This entry finds the biaxial strain in the (110) plane at which the density of Ba6SiGeO10 (I-42m) reaches 6.02 g/cm³, within 0.01 g/cm³. Calculations with PBEsol in GPAW supply each value. Only the settings -1, -0.5, 0, +0.5 and +1 % are available for this search.

Starting at −0.5 %, the calculation gives 5.99 g/cm³. The value so far is too low. Since stretching a crystal usually lowers its density, the search moves to −1 %, which gives 6.02 g/cm³. The value falls within the tolerance of the target, which ends the search.